Objective: a formation energy of −2.450 eV/atom ± 0.100 eV/atom among 14 crystals that contain lithium. Method: r2SCAN in VASP, one candidate per run. The candidates and their mean nearest-neighbour distances, as obtained in earlier calculations, are listed here.

| candidate | structure | mean nearest-neighbour distance (Å) |
|---|---|---|
| Li2CdGe | Heusler | 2.769 |
| LiGa2Pd | Heusler | 2.646 |
| LiAgPbN2 | P-4m2 | 2.257 |
| Li2InPb | Heusler | 2.992 |
| Rb2Li2Br2O | I4/mmm | 2.592 |
| Li3NbO4 | Pnma | 1.885 |
| Li2NbVO6 | Fm-3m | 2.031 |
| LiY2Si2 | P4/mbm | 2.702 |
| LiAlSe2 | Pna2_1 | 2.425 |
| Li2SiO3 | Cmc2_1 | 1.717 |
| CsRbLiInCl6 | R3m | 2.747 |
| LiLaRu2O6 | Imm2 | 2.032 |
| LiBiO3 | R-3c | 1.950 |
| NaLiTa2Se6 | Cmmm | 2.630 |

Among crystals that contain lithium, a larger mean nearest-neighbour distance has mostly gone with a higher formation energy in earlier results, and the search uses this to choose the next candidate.

Run 1: CsRbLiInCl6, −1.933 eV/atom. The result is too high. Rb2Li2Br2O, with a smaller mean nearest-neighbour distance (2.592 Å), follows and gives −1.723 eV/atom. Contrary to the guiding rule, Rb2Li2Br2O is further from the target. Other factors besides mean nearest-neighbour distance are involved, and the search goes on. Since the result is above target, LiAgPbN2 is chosen for its smaller mean nearest-neighbour distance of 2.257 Å. It gives 0.550 eV/atom. LiAgPbN2 deviates from the expected trend: its value moved away from the target. Mean nearest-neighbour distance alone does not determine the outcome. Continuing. Since the result is above target, Li2SiO3 is chosen for its smaller mean nearest-neighbour distance of 1.717 Å. It gives −2.784 eV/atom. A straight line through the last two results puts the target at a mean nearest-neighbour distance of about 1.771 Å. Of the remaining candidates, Li3NbO4 (1.885 Å) is nearest. It gives −2.667 eV/atom. Since the result is below target, Li2NbVO6 is chosen for its larger mean nearest-neighbour distance of 2.031 Å. It gives −2.491 eV/atom. This crystal meets the target, and no further candidates need to be checked.